Search among films with (010) faces that contain oxygen for a specified electron affinity

A crystal with an electron affinity of 4.901 eV, within 0.100 eV, was searched for among 14 films with (010) faces that contain oxygen. To this end, the electron affinity was computed with VASP 6.6.1, using LDA, for one candidate at a time.

The band gap of each candidate, as known from earlier calculations, is listed in the following table.

| candidate | crystal structure | film | band gap (eV) |
|---|---|---|---|
| ZrTi3O8(010) | Cmmm | 9.8 Å | 1.5 |
| Nb2O5(010) | Pmmn | 6.4 Å | 1.6 |
| Na2SO4(010) | Fddd | 9.5 Å | 4.7 |
| SiO2(010) | Cc | 12.8 Å | 1.7 |
| Mg4CdO5(010) | Immm | 6.5 Å | 2.3 |
| SnSiO4(010) | Cmmm | 12.8 Å | 1.6 |
| ZrHfO4(010) | Pmmn | 5.3 Å | 2.4 |
| NbAlO4(010) | Cmmm | 12.9 Å | 1.5 |
| ZrTiO4(010) | Pc | 9.8 Å | 3.6 |
| V2O5(010) | Pmmn | 11.6 Å | 0.7 |
| TiO2(010) | Pnma | 5.5 Å | 3.5 |
| LaYO3(010) | P2_1/m | 7.5 Å | 2.9 |
| Li3Zn2SbO6(010) | C2/m | 13.4 Å | 2.5 |
| MgZnO2(010) | Cm | 4.9 Å | 2.1 |

The choice of the next candidate was based on earlier results for films with (010) faces that contain oxygen, according to which a larger band gap is mostly accompanied by a smaller electron affinity. The calculation for MgZnO2(010), chosen as the first candidate, yielded 3.743 eV. Since the value fell short of the target, ZrTi3O8(010), with a smaller band gap of 1.5 eV, was calculated next, yielding 5.829 eV. A straight line through the last two results put the target at a band gap of about 1.8 eV. Of the candidates left, SiO2(010) came nearest, at 1.7 eV, and gave 4.896 eV. With this value, the crystal sought was found, and no further candidates were examined.